**Search over pressure for a target volume per atom of SnS (rock salt)**

The volume per atom of SnS (rock salt) should reach 23.15 Å³ within 0.07 Å³. The pressure is varied to find the point. Method: LC-ωPBE, program: VASP. The choice is limited to 0, 1.5, 3 and 4.5 GPa. Runs at other settings are not possible.

Run 1, at 0 GPa: 23.61 Å³. The value so far is too high. It is known that pressure lowers the volume per atom. So the next setting is 1.5 GPa. It gives 23.11 Å³. The value is within the tolerance. The target was 23.15 Å³. Runs made: two runs. By interpolation, the setting for exactly 23.15 Å³ is about 1.38 GPa.